The share of As replaced by P is sought at which the mean nearest-neighbour distance of InAs (zinc blende) comes to 2.588 Å, to within 0.005 Å. Runs use revPBE+D3(BJ) with SIESTA. The answer is limited to the computed settings, which are 0, 25, 50, 75 and 100 %.

A first calculation at 25 % yields 2.601 Å. The value is above the target. With one point the direction is unknown, so the next run is at 0 %, giving 2.649 Å. Wrong direction: the next run is at 50 %, on the other side, giving 2.585 Å. This value is close enough to 2.588 Å, so no further runs are needed. Total: three runs.

All runs described above are listed below in the order in which they were made.

\begin{tabular}{lr}
\hline
share replaced (\%) & mean nearest-neighbour distance (Å) \\
\hline
25 & 2.601 \\
0 & 2.649 \\
50 & 2.585 \\
\hline
\end{tabular}